# Mean nearest-neighbour distance of GaInN2 (P3m1) as a function of pressure

This record follows a search for the pressure that brings the mean nearest-neighbour distance of GaInN2 (P3m1) to 1.9846 Å, within 0.0020 Å. All runs used PBE in VASP 6.6.1. Keep in mind that runs exist for 0, 2, 4, 6 and 8 GPa only.

Starting at 4 GPa, we obtain 2.0001 Å.

The value so far is too high. Since pressure usually brings the atoms closer together, the next run moves to 8 GPa, which gives 1.9847 Å.

With this result the target of 1.9846 Å is met, and the search ends.